The mean nearest-neighbour distance of CoNiSi2 (Pmc2_1) was to be brought to 2.2075 Å, within 0.0020 Å, by choosing the thickness of a film with (010) faces. Each run used PBEsol in the unnamed code. Runs were possible only at 5.7, 11.5, 17.2 and 23 Å.

The first run, at 23 Å, gave 2.2439 Å. An initial value above the target, obtained at the limit of the range, left settings on only one side to try. Next was 17.2 Å: 2.2404 Å. The result moved toward the target but fell short. A run further on, at 5.7 Å, gave 2.2075 Å. This was close enough to 2.2075 Å to end the search. In total it took three runs.